The question addressed here is which of 14 crystals that contain palladium reaches a volume per atom of 14.8 Å³, with a tolerance of 0.3 Å³. It is answered by calculating the volume per atom with PBE in VASP, candidate by candidate. The table below gives the known mean atomic mass for every candidate.

| candidate | mean atomic mass (u) |
|---|---|
| In3Ag2Au9Pd (P3m1) | 163 |
| NdCoPdGe2 (P4/nmm) | 91 |
| Fe4Ni3PdB8 (Cm) | 37 |
| Ga2Pd (I4/mcm) | 82 |
| Mn2Pd (P-3m1) | 72 |
| Co4Pd8PbSb3 (Pmm2) | 104 |
| FePd (NiAs type) | 81 |
| Fe5Pd5B2 (F-43m) | 69 |
| In3Pd8Sb (P-6m2) | 110 |
| V3Pd20B6 (Fm-3m) | 81 |
| Pd2Ru2Si3Ge (Pm) | 71 |
| Hf6Ga8Co8Pd7 (R3m) | 98 |
| FePdSi2 (P2_1) | 55 |
| PdSb (NiAs type) | 114 |

In earlier results for crystals that contain palladium, those with a higher mean atomic mass have, for the most part, a larger volume per atom. The selection of candidates takes this into account.

Calculated first, In3Pd8Sb gives a volume per atom of 17.2 Å³.

With the value too high, NdCoPdGe2 is chosen next for its lower mean atomic mass of 91 u. The calculation returns 18.1 Å³.

Contrary to expectation, NdCoPdGe2 gives a value further from the target. The mean atomic mass is evidently not the only factor, and the search proceeds. With the value too high, FePdSi2 is chosen next for its lower mean atomic mass of 55 u. The calculation returns 12.5 Å³.

With the value too low, Mn2Pd is chosen next for its higher mean atomic mass of 72 u. The calculation returns 14.8 Å³.

The deviation from the target is within the tolerance, which identifies this crystal as the one sought.